Which biaxial strain in the (0001) plane brings the mean nearest-neighbour distance of MgGeN2 (R3m) to 1.8789 Å, give or take 0.0010 Å? The answer comes from PBEsol calculations in GPAW. No values are stored for settings other than -1.5, -0.75, 0, +0.75 and +1.5 %.

Starting at −1.5 % gives a value of 1.8730 Å.

It is known that stretching a crystal usually moves its atoms apart. With the current value too low, the next setting is 0 %, and it gives 1.8843 Å.

By a linear estimate from the last two runs, the target lies at about −0.72 %. Running at −0.75 %, the nearest available setting, gives 1.8786 Å.

This is within the tolerance, so the search ends here.